We search 11 chlorine-doped crystals for a substitution energy of 0.835 eV within 0.060 eV, running PET-OMAD-S+D3(BJ) in UPET on one candidate after another.

The table below lists the distance to the site's neighbours of each candidate from earlier calculations.

<table>
<tr><th>candidate</th><th>crystal structure</th><th>defect</th><th>mean distance to neighbours (Å)</th></tr>
<tr><td>Cd4Hg2SeS5</td><td>Cm</td><td>Cl-doped, cell of 36 atoms</td><td>2.75</td></tr>
<tr><td>Mg2SeS</td><td>R3m</td><td>Cl-doped, cell of 32 atoms</td><td>2.60</td></tr>
<tr><td>Sb2Te2S</td><td>P3m1</td><td>Cl-doped, cell of 45 atoms</td><td>2.92</td></tr>
<tr><td>ZnCdSeS</td><td>R3m</td><td>Cl-doped, cell of 28 atoms</td><td>2.62</td></tr>
<tr><td>MgZnCdTe3</td><td>P6_3mc</td><td>Cl-doped, cell of 36 atoms</td><td>2.75</td></tr>
<tr><td>MoSeS</td><td>P-6m2</td><td>Cl-doped, cell of 24 atoms</td><td>2.46</td></tr>
<tr><td>WS2</td><td>P6_3/mmc</td><td>Cl-doped, cell of 24 atoms</td><td>2.45</td></tr>
<tr><td>GaS</td><td>R-3m</td><td>Cl-doped, +2.4% biaxial strain in the (0001) plane, cell of 64 atoms</td><td>2.55</td></tr>
<tr><td>Sb2Te2Se</td><td>C2/m</td><td>Cl-doped, cell of 30 atoms</td><td>3.11</td></tr>
<tr><td>Hg4Te3S</td><td>P-43m</td><td>Cl-doped, cell of 32 atoms</td><td>2.88</td></tr>
<tr><td>HfSe2</td><td>CdI2 type</td><td>Cl-doped, −0.75% biaxial strain in the (0001) plane, cell of 27 atoms</td><td>2.65</td></tr>
</table>

Earlier results show a trend within chlorine-doped crystals. A larger distance to the site's neighbours mostly comes with a lower substitution energy, which points to the next candidate. The first candidate is Cl-doped GaS, with a substitution energy of 0.428 eV. The result falls short of the target. We move to a smaller distance to the site's neighbours and take Cl-doped WS2 (2.45 Å), which yields 1.003 eV. A straight line through the last two results puts the target at a distance to the site's neighbours of about 2.48 Å. The closest remaining candidate is Cl-doped MoSeS, at 2.46 Å, and it gives 0.806 eV. This crystal satisfies the target of 0.835 eV within the tolerance, and the search closes after three runs.